**Search over biaxial strain in the (001) plane for a prescribed strain normal to the plane of SiSn (Pmma)**

Using UPET 0.3.1 with PET-MAD-S 1.6, we determined which biaxial strain in the (001) plane brings the strain normal to the plane of SiSn (Pmma) to −1.4 %, allowing a deviation of 0.1 %. Runs are available at -1.5, -0.75, +0.75 and +1.5 % and at no other settings.

At +0.75 %, the calculated value is −0.7 %.

Because a crystal that is stretched in a plane usually gets thinner across it, a result that is too high points towards +1.5 %. The calculation at that setting gives −1.4 %. As this falls within the tolerance, the search stops, having taken two runs in total.